## Mean nearest-neighbour distance of Nb2SiC (Pmmn) as a function of pressure

This search looks for the pressure that gives Nb2SiC (Pmmn) a mean nearest-neighbour distance of 2.207 Å, with a tolerance of 0.002 Å. All runs use r2SCAN in VASP. The available settings are limited to 0, 4, 8, 12 and 16 GPa.

Starting at 0 GPa gives a value of 2.247 Å. So far the value was too high. The next setting, 4 GPa, lies on the side indicated by the fact that pressure usually brings the atoms closer together. Its result was 2.237 Å. A linear estimate from the last two results puts the target near 16.0 GPa. The closest setting is 16 GPa, which gives 2.208 Å. The value is close enough to the target, so no further run is needed. The search took three runs.